The strain along [010] under uniaxial stress is sought at which the volume per atom of SiGe4Sn5 (Cm) comes to 28.160 Å³, to within 0.009 Å³. Runs use GFN1-xTB with tblite. The answer is limited to the computed settings, which are 0, +1, +2 and +3 %.

At 0 %, the starting point, the result is 27.978 Å³. So far the value is too low. It is known that stretching a crystal usually gives it more volume. Accordingly +1 % is tried next and yields 28.047 Å³.

By linear estimate from the last two runs, the target lies near +2.6 %. The run at +3 %, the closest setting available, gives 28.155 Å³. The result lies within the tolerance, and the search stops here.

All runs described above are listed below in the order in which they were made.

```
strain (%),volume per atom (Å³)
0,27.978
1,28.047
3,28.155
```